Among 16 crystals that contain magnesium, I searched for one with a density of 3.518 g/cm³, to within 0.200 g/cm³, calculating candidates one by one with SevenNet-l3i5 in SevenNet.

Below are the candidates with their known mean atomic mass.

| candidate | structure | mean atomic mass (u) |
|---|---|---|
| Mg5Te2S3 | I-4m2 | 47.29 |
| Mg2ZnCdS4 | P4/mmm | 44.33 |
| Mg4ScNbO8 | I-4 | 25.93 |
| Mg4TeSeS2 | Cm | 45.99 |
| Sr2MgReO6 | Fm-3m | 48.17 |
| MgCdPb2P4 | I-4 | 84.38 |
| MgCdPb2As4 | I-4 | 106.35 |
| RbYMg4Sb4 | P2/m | 75.86 |
| MgNi3C | Pm-3m | 42.48 |
| MgAu | CsCl type | 110.64 |
| Mg2GeO4 | I-42d | 26.46 |
| MgMn2O4 | Cmcm | 28.31 |
| Mg3As2 | P-3m1 | 44.55 |
| CaMg4PbS6O24 | P-3 | 25.58 |
| MgHgGeSnO6 | R3 | 51.22 |
| MgIn2N2 | R-3m | 56.39 |

I rely on a trend seen in earlier results for crystals that contain magnesium: those with a higher mean atomic mass mostly have a higher density.

1. I start with MgAu, which gives 10.147 g/cm³.
2. That is too high, so I take a crystal with a lower mean atomic mass: CaMg4PbS6O24, with 25.58 u. It gives 3.187 g/cm³.
3. Going by a straight line through the last two results, the target lies near a mean atomic mass of 29.63 u. The closest remaining candidate is MgMn2O4, at 28.31 u, which gives 4.645 g/cm³.
4. The result is too high. Next is Mg4ScNbO8, whose mean atomic mass is lower at 25.93 u, and it gives 3.101 g/cm³.
5. To bring the value up I go to a higher mean atomic mass: Mg2GeO4 at 26.46 u gives 3.506 g/cm³.

I stopped here, since this crystal fits the target of 3.518 g/cm³.